# Finding the pressure that gives Na2CO3 (C2/m) a chosen volume per atom

For Na2CO3 (C2/m), we look for the pressure at which the volume per atom comes to 9.96 Å³, within 0.10 Å³. Each run is a calculation with PBEsol in the unnamed code. Calculations are available only at the following settings: -2, -1, 0, 1.8, 4.2 and 9 GPa.

A first run at 0 GPa yields 11.43 Å³. The value so far is too high. Since pressure lowers the volume per atom, the next setting should lie on the side this indicates, so we try 9 GPa. It gives 9.92 Å³. This is within the tolerance of the target, so the search ends here.